# Biaxial strain in the (0001) plane and the density of GaInO3 (R32)

At which biaxial strain in the (0001) plane does the density of GaInO3 (R32) reach 6.73 g/cm³, within 0.02 g/cm³? Calculations with PBE in VASP 6.6.1 answer this. Only the settings -2.4, -1.2, 0, +1.2 and +2.4 % are available for runs.

We start at +1.2 %. The result is 6.54 g/cm³. The value so far is too low. It is known that stretching a crystal usually lowers its density. The next run therefore used 0 % and gave 6.63 g/cm³. A linear estimate from the last two runs points to about −1.3 %. We run the closest setting, −1.2 %, and get 6.72 g/cm³. This matches the target within the tolerance, so the search ends after three runs.